Calculations with PBEsol in VASP were used to find the biaxial strain in the (001) plane giving NaMgAs (P4/nmm) an in-plane stress of -1.72 GPa, within 0.10 GPa. No runs were possible between or beyond the listed settings, which were -2, -1, +1 and +2 %.

The first run, at +1 %, gave 0.70 GPa. The value so far was too high. Since more stretching needs more tensile stress, the next run used -2 %, which gave -1.65 GPa. The result fell within the tolerance, and no further runs were needed.